Which of the crystals that contain titanium has the wanted volume per atom?

This search looks among 12 crystals that contain titanium for a volume per atom of 11.17 Å³ within 0.30 Å³. Candidates are taken one by one, and each is calculated with PBEsol in CP2K 2026.2. We already have the mean atomic mass for each crystal, as follows.

```
candidate,mean atomic mass (u)
TiTaCN (P4/mmm),64
TiAs (NiAs type),61
Zr3TiRe8 (P3m1),151
MgTiO3 (cubic perovskite),24
TiInAu2 (Heusler),139
TiGeC2 (P6_3mc),36
TiTaSiGe (Pmm2),82
HfTiO4 (R-3m),48
Sr2TiSnO6 (Amm2),44
BaTiO3 (P6_3/mmc),47
TiV2N3 (I4/mmm),32
Ba3Ti2SnO9 (P4/mmm),51
```

The choice is guided by earlier results for crystals that contain titanium, in which a higher mean atomic mass mostly goes with a larger volume per atom.

We start with TiInAu2, which gives 17.68 Å³. This is too high, so we move to a crystal with a lower mean atomic mass: Ba3Ti2SnO9, with 51 u. It gives 13.40 Å³. Because the last result is too high, the next choice is MgTiO3, a crystal with a lower mean atomic mass (24 u). It gives 11.10 Å³. With this result inside the tolerance, the search stops here, after three runs.